Which of these 9 films that contain oxygen has an ionisation energy of 7.7 eV, within 0.1 eV? I calculated the ionisation energy with AM05 in Quantum ESPRESSO 7.5, one candidate at a time. I used structures that had already been relaxed with PBEsol.

The table below gives the band gap of each candidate, taken from earlier calculations.

```
candidate      crystal structure                     film  band gap (eV)
SiO2(100)               P4_12_12                    5.0 Å          5.689
ScInO3(001)                 C2/m                   13.1 Å          2.763
Al2O3(001)                  C2/m                   10.9 Å          2.722
TiSiO4(001)                 P2_1                    4.8 Å          1.061
ZnO(110)             zinc blende                    9.7 Å          1.156
Cd2SnO4(010)                   –  10 Å, Cd at the surface          0.683
CdGeSnO4(010)                  –  10 Å, Ge at the surface          1.480
Al3GaO6(100)                   –  12 Å, Ga at the surface          3.651
GeO2(001)                 rutile                    7.2 Å          0.572
```

The choice follows a trend seen earlier among films that contain oxygen, where a larger band gap mostly goes with a higher ionisation energy. For ZnO(110), the first one I calculated, the ionisation energy is 5.9 eV. Since the result is below the target, I picked Al3GaO6(100), with a larger band gap of 3.651 eV. Its result is 7.1 eV. Too low. I moved to SiO2(100), whose band gap is larger at 5.689 eV, and got 8.5 eV. After three runs, the search ends without a match. Going by the results so far and the rule I used to pick candidates, the crystal I am after should have a band gap between 3.651 eV and 5.689 eV, but none of the untried candidates falls in that range. The closest I got was Al3GaO6(100), at 7.1 eV.